For Na2S (antifluorite), the pressure is varied until the band gap equals 2.77 eV within 0.03 eV. Each run uses PBE in ABINIT 10.8.3. Only the settings 0, 2, 4 and 8 GPa are accessible to the calculations.

At 0 GPa, the first calculation yields 2.40 eV. Because the starting setting lies at the edge of the range and its result is too low, the remaining settings all lie on one side. Of these, 2 GPa is run next and yields 2.60 eV. A straight line through the two latest results gives about 3.7 GPa. The nearest setting that can be used is 4 GPa. It gives 2.77 eV. That lies within the tolerance, so no further run is needed. Total: three runs.